This search seeks the strain along [010] under uniaxial stress for which HfTi2WO8 (Cm) has a volume per atom of 13.815 Å³, with a tolerance of 0.010 Å³. Each run is a MACE-MPA-0 calculation performed in MACE 0.3.16. Within this study, a crystal can be evaluated at 0, +1.5, +3 and +4.5 % only.

Starting at 0 %, one obtains 13.560 Å³. The result up to this point is too low. Given that stretching a crystal usually gives it more volume, the setting +3 % is examined next. It gives 13.728 Å³. A straight line through the last two results reaches the target at about +4.6 %. The nearest available setting, +4.5 %, gives 13.820 Å³. With 13.820 Å³ at +4.5 %, the target of 13.815 Å³ is met. The search required three runs.

All runs of this study are tabulated below in the order of their execution.

| strain (%) | volume per atom (Å³) |
|---|---|
| 0 | 13.560 |
| 3 | 13.728 |
| 4.5 | 13.820 |